## Searching among crystals that contain scandium for a prescribed density

Among 10 crystals that contain scandium, we seek one whose density is 8.06 g/cm³ within 0.20 g/cm³, calculating candidates one by one with PET-MAD-S 1.6 in UPET 0.3.1.

Each candidate's mean atomic mass is known from the outset and appears in the table that follows.

```
candidate,mean atomic mass (u)
ScAuO2 (P6_3/mmc),68.5
ScHf3N4 (Pm-3m),79.6
Sc2Pt3Si2 (Pbam),104.5
Sc4AlInN6 (C2/m),33.8
Li2ScTa (Pmm2),59.9
NaSc2AgTe4 (P4/mmm),91.4
LaSc2AlN4 (I-4m2),39.0
Sc2AlGaN4 (Cm),30.3
La3ScIn2 (P-3m1),115.2
Sc2In (P6_3/mmc),68.2
```

Among crystals that contain scandium, a higher mean atomic mass has generally gone together with a higher density in earlier results. The search makes use of this.

For ScHf3N4, the first crystal calculated, the density is 11.44 g/cm³. Being too high, the result points towards a lower mean atomic mass. The choice falls on LaSc2AlN4 (39.0 u), which gives 5.06 g/cm³. A linear estimate places the target at a mean atomic mass of about 58.1 u, and the remaining candidate nearest to it is Li2ScTa, whose mean atomic mass is 59.9 u. Its result is 5.28 g/cm³. The next candidate, ScAuO2, has a higher mean atomic mass, namely 68.5 u, since the last result was too low. Its value is 8.20 g/cm³. This crystal therefore meets the requirement, and the search is complete.